The target is an ionisation energy of 6.064 eV, with a tolerance of 0.030 eV, among 10 films with (11-20) faces that contain phosphorus. Each candidate is calculated separately with HSE06@PBE in GPAW. Before these calculations, the structures had been relaxed with r2SCAN.

Here is the band gap of each candidate, taken from earlier calculations:

| candidate | crystal structure | film | band gap (eV) |
|---|---|---|---|
| AlGaAsP(11-20) | P3m1 | 7.9 Å | 2.3 |
| In2AsP(11-20) | R3m | 4.2 Å | 2.3 |
| GaP(11-20) | wurtzite | 7.7 Å | 2.5 |
| Al2GaAsP2(11-20) | P3m1 | 3.9 Å | 2.8 |
| AlBPN(11-20) | P3m1 | 7.9 Å | 2.5 |
| Mg2PCl(11-20) | P-6m2 | 11.2 Å | 2.4 |
| AlInAsP(11-20) | P3m1 | 4.1 Å | 2.7 |
| Al2GaAs2P(11-20) | P3m1 | 5.9 Å | 1.1 |
| GaBP2(11-20) | R3m | 7.1 Å | 1.5 |
| BaCd2P2(11-20) | P-3m1 | 8.9 Å | 1.3 |

For films with (11-20) faces that contain phosphorus, earlier results link a larger band gap to a higher ionisation energy in most cases. This is used to pick the next candidate.

First up is GaP(11-20). Its ionisation energy comes out at 5.969 eV. To bring the value up, the next candidate has a larger band gap: AlInAsP(11-20) (2.7 eV). The result is 6.084 eV. With this result inside the tolerance, the search is complete after two runs.